# Finding the number of layers that gives AlCl3 (C2/m) a chosen ionisation energy

For AlCl3 (C2/m), which number of layers gives an ionisation energy of 8.204 eV? Within 0.007 eV is close enough. Calculations with r2SCAN+D4 in the unnamed code will tell. We can only run the calculations at 1, 2, 3 and 4 layers.

The first run is at 1 layer. It gives 8.290 eV.

The first setting was the outermost one available. Its value was too high. So the remaining choices all lie on one side. We try 3 layers next and obtain 8.166 eV.

The target lies between the results at 1 layer and 3 layers. So the next run is at 2 layers, between the two. It gives 8.206 eV.

That is close enough to 8.204 eV. The search stops after three runs.

The table below lists every run described above, in the order in which they were made.

| layers | ionisation energy (eV) |
|---|---|
| 1 | 8.290 |
| 3 | 8.166 |
| 2 | 8.206 |